I looked for the biaxial strain in the (001) plane that brings the mean nearest-neighbour distance of CoNiSi4 (P4/mmm) to 2.3004 Å, within 0.0010 Å, using PBEsol in SIESTA. We can only run at -2, -1, 0, +1 and +2 %, which means the closest match among those is the best we can report.

Starting at 0 %, the result is 2.3077 Å. The current value is too high, and stretching a crystal usually moves its atoms apart. That makes -1 % the sensible next step. It gave 2.3002 Å. That's within the tolerance, so the search is done. Interpolated between the runs, the setting for exactly 2.3004 Å is about -0.97 %.